The task is to find, among 11 crystals that contain boron, a crystal with a Debye temperature of 741 K, to within 40 K, calculating one candidate at a time with LDA in CP2K 2026.2. Earlier calculations provide the mean nearest-neighbour distance for all of the candidates, collected in this table:

```
candidate          mean nearest-neighbour distance (Å)
In3BN4 (P-43m)                                  1.8198
B4P3N (P-43m)                                   1.7707
BAs (zinc blende)                               2.0484
GaBP2 (P-4m2)                                   2.0910
InBP2 (P-4m2)                                   2.1976
AlInBSb3 (Cc)                                   2.4181
BN (zinc blende)                                1.5515
GaB3P4 (P-43m)                                  2.0291
Sc3InB (Pm-3m)                                  2.4800
In3BAs2P2 (Pmm2)                                2.2974
GaB2P3 (Imm2)                                   2.0132
```

We lean on earlier results for crystals that contain boron here, which show that those with a larger mean nearest-neighbour distance mostly have a lower Debye temperature. The first calculation is for AlInBSb3, and the result is 286 K. The value is too low. The next choice is therefore GaBP2, which has a smaller mean nearest-neighbour distance of 2.0910 Å, and its result is 633 K. Drawing a straight line through the last two points, the target should sit near a mean nearest-neighbour distance of 1.9892 Å. The closest remaining candidate is GaB2P3, at 2.0132 Å, which gives 746 K. So the search stops here, since this crystal is the one we were after, found after three runs.